Exercise: setting the band gap of Al3B5N8 (Cm) by changing the strain along [100] under uniaxial stress

Here the task is to tune the strain along [100] under uniaxial stress until the band gap of Al3B5N8 (Cm) is 5.388 eV, within 0.010 eV. The runs are done with GLLB-SC in GPAW. Before these calculations, all structures were relaxed with r2SCAN. In this exercise, calculations are limited to -2, -1, 0, +1 and +2 %.

Our first run is at 0 %. The result is 5.576 eV. We are above the target. To find out which direction helps, we run at -1 % as well, which gives 5.493 eV.

From a straight line through the last two points, the target should lie near -2.3 %. The closest setting we can use is -2 %, and there the result is 5.386 eV. That is close enough to the target of 5.388 eV, and we stop after three runs.

The table gives the complete set of runs described above, from first to last.

| strain (%) | band gap (eV) |
|---|---|
| 0 | 5.576 |
| -1 | 5.493 |
| -2 | 5.386 |